The aim is to find the biaxial strain in the (0001) plane at which MgSnO3 (R-3) has a volume per atom of 11.609 Å³, within 0.010 Å³. The volume per atom is calculated with WC in SIESTA 5.4.2. Runs are possible only at the following settings: -1.5, -1, -0.5 and 0 %.

Starting point: 0 %, with a result of 11.639 Å³. So far the result is too high. It is known that stretching a crystal usually gives it more volume. The next setting is therefore −1 %, and it yields 11.495 Å³.

With the target bracketed by −1 % and 0 %, the setting −0.5 % is tried next and gives 11.567 Å³. Between −0.5 % and 0 % there is no further setting, and the target of 11.609 Å³ lies between their two results. Neither result is within the tolerance. The best available result is 11.639 Å³ for 0 %. A straight line through both results crosses 11.609 Å³ at about −0.21 %.

For reference, the runs described above are listed below in order of execution.

\begin{tabular}{lr}
\hline
strain (\%) & volume per atom (Å³) \\
\hline
0 & 11.639 \\
-1 & 11.495 \\
-0.5 & 11.567 \\
\hline
\end{tabular}